Using VASP 6.6.1 and PBEsol, a series of runs was performed on CdO (zinc blende) to locate the share of O replaced by S at which its mean nearest-neighbour distance equals 2.24 Å within 0.02 Å. The available settings are limited to 0, 25, 50, 75 and 100 %.

The value obtained at 50 %, the starting point, is 2.30 Å.
The value is too high. To establish which way to move, a further run is made at 75 %, with the result 2.34 Å.
Since the last change was in the wrong direction, 0 % is tried instead and yields 2.20 Å.
From a linear estimate based on the last two runs, about 21 % is expected to give the target. The calculation is therefore run at 25 % and returns 2.25 Å.
As this lies within the tolerance around the target value, 2.24 Å, the search stops here after four runs.

All of the runs discussed so far are collected in the table below, in chronological order.

```
share replaced (%)	mean nearest-neighbour distance (Å)
50	2.30
75	2.34
0	2.20
25	2.25
```